Searching crystals of space group Pm that contain nitrogen for a given band gap

Which of 11 crystals of space group Pm that contain nitrogen has a band gap of 2.092 eV, within 0.100 eV? Candidates are calculated one by one with WC in GPAW 26.7.0. The crystal structures were relaxed beforehand with PBEsol.

Already at hand is the mean atomic mass of every candidate:

\begin{tabular}{lr}
\hline
candidate & mean atomic mass (u) \\
\hline
YAl2GaN4 & 33.58 \\
Al2In2PN3 & 44.57 \\
Si5GeN8 & 23.22 \\
Al2GaSbN4 & 37.68 \\
GeSn5N8 & 55.59 \\
SiGeSn4N8 & 49.12 \\
Al2Ga2AsN3 & 38.79 \\
Sc2ZnSnN4 & 41.25 \\
GaIn3N4 & 58.78 \\
ScAl2GaN4 & 28.08 \\
AlGaIn2N4 & 47.80 \\
\hline
\end{tabular}

Earlier results for crystals of space group Pm that contain nitrogen show that a higher mean atomic mass mostly goes with a smaller band gap. This guides the choice.

First up: Sc2ZnSnN4. Result: 0.791 eV. The last result is below the target, so the search moves to a lower mean atomic mass. YAl2GaN4, with 33.58 u, gives 2.067 eV. The search ends here, after two runs. This crystal is the one sought.